Using rev-vdW-DF2 in VASP, runs at several settings of the biaxial strain in the (0001) plane are made until the volume per atom of Mo4Te7Se (P3m1) lies within 0.03 Å³ of 25.06 Å³. The available settings are limited to 0, +0.5, +1 and +1.5 %.

A first calculation at 0 % gives 24.70 Å³. The value so far is too low. Since stretching a crystal usually gives it more volume, the next setting is +1 %, which gives 25.07 Å³. The target value 25.06 Å³ is reached within the tolerance, which ends the search. An exact value of 25.06 Å³ corresponds, by interpolation between the runs, to about +0.973 %.